# Selecting by band gap from a set of crystals that contain aluminium

Calculations with revPBE+D3(BJ) in Quantum ESPRESSO, one candidate at a time, are used to find which of 9 crystals that contain aluminium has a band gap of 1.356 eV, within 0.100 eV. The atomic positions and cell shapes come from an earlier relaxation with PBEsol. To guide the search, we use the mean atomic mass of each candidate, which is already available:

| candidate | mean atomic mass (u) |
|---|---|
| InAlN2 (Cm) | 42.5 |
| Al2AsP (Pmn2_1) | 40.0 |
| Al5In3Sb4As2P2 (Cm) | 73.6 |
| Al5In3Bi2Sb4P2 (Cm) | 90.4 |
| AlPO4 (P2_1) | 20.3 |
| Zn2Al3GaO8 (Cm) | 29.2 |
| Al5GaAs3N3 (P3m1) | 39.3 |
| Al4SbAs2P (P3m1) | 51.3 |
| AlIn5N6 (Cm) | 57.1 |

Earlier calculations on crystals that contain aluminium show that the band gap mostly decreases as the mean atomic mass increases. This rule, which we apply only to crystals that contain aluminium, guides the choice.

Our first choice is Al2AsP, which gives 1.717 eV. Since the value is too high, we look for a higher mean atomic mass. Al4SbAs2P, at 51.3 u, gives 0.534 eV. Drawing a straight line through the last two points, we expect the target near a mean atomic mass of 43.4 u. The closest remaining candidate is InAlN2, at 42.5 u, which yields 1.564 eV. After three runs, the search ends without finding the crystal. The rule we followed and the values already computed point to a mean atomic mass somewhere between 42.5 u and 51.3 u. None of the remaining candidates lies in that window. Of all the results, that of InAlN2 came closest, at 1.564 eV.